Among 15 crystals of space group Pmm2, we look for a maximum zone-centre phonon frequency without LO shift of 216.1 cm⁻¹ within 30.0 cm⁻¹, running PET-OMat-S calculations in UPET for one candidate at a time. For each candidate, the mean nearest-neighbour distance is already known from earlier calculations:

| candidate | mean nearest-neighbour distance (Å) |
|---|---|
| Zr2HfTaSi4 | 2.68 |
| ZrTaV2Si4 | 2.54 |
| In2Ni3Cu3Sb2 | 2.52 |
| Y2ScBN4 | 1.94 |
| TaNbPtRu5 | 2.75 |
| YHf2Ta | 3.05 |
| Fe2CoNi3Pd2 | 2.53 |
| Ti3Zn | 2.79 |
| BaTiH2Se2 | 2.26 |
| WMoO6 | 1.85 |
| HfTa3Si4 | 2.67 |
| Co6PdRu | 2.48 |
| TaWN2 | 2.21 |
| Co3Au3Sn2 | 2.66 |
| TiTaV2Si4 | 2.57 |

The search relies on earlier results for crystals of space group Pmm2, in which a larger mean nearest-neighbour distance mostly comes with a lower maximum zone-centre phonon frequency without LO shift.

The first candidate is YHf2Ta, and its maximum zone-centre phonon frequency without LO shift comes out at 137.2 cm⁻¹. To bring the value up, we take Ti3Zn, a crystal with a smaller mean nearest-neighbour distance of 2.79 Å. The result is 237.5 cm⁻¹. With this result the crystal matches 216.1 cm⁻¹, and the search stops after two runs.